## Strain along [001] under uniaxial stress and the volume per atom of HfSnO4 (Cmmm)

For HfSnO4 (Cmmm), we look for the strain along [001] under uniaxial stress at which the volume per atom equals 12.731 Å³ within a tolerance of 0.004 Å³. The answer is found by running PET-OMat-S calculations in UPET at several settings. The settings available for runs are -1, -0.5, 0, +0.5 and +1 %, and each run uses exactly one of them.

At -0.5 %, the starting point, the calculation yields 12.666 Å³.

The value so far was too low, and since stretching a crystal usually gives it more volume, the search moved to 0 %, which gave 12.687 Å³.

A linear estimate from the last two runs places the target near +1.05 %, so the next run is made at the nearest available setting, +1 %. It yields 12.730 Å³.

That result lies close enough to the target of 12.731 Å³, and no further runs were needed.